Here the task is to find which thickness of a film with (110) faces gives InN (zinc blende) a minimum direct gap of 0.72 eV, within 0.02 eV, and revPBE+D3(BJ) calculations in CP2K do the work. The geometries used here come from an earlier relaxation with r2SCAN. What we have to work with is a fixed set of settings, namely 5.3, 7.1, 8.8 and 10.6 Å.

Beginning at 5.3 Å, the result is 0.83 eV. The first run lay at the limit of the available settings, and its value is too high. Of the settings left, 8.8 Å is taken next. The result is 0.53 eV. With the target bracketed by 5.3 Å and 8.8 Å, 7.1 Å is the natural next setting. It gives 0.73 eV. That is within the tolerance of the target, so the search stops here.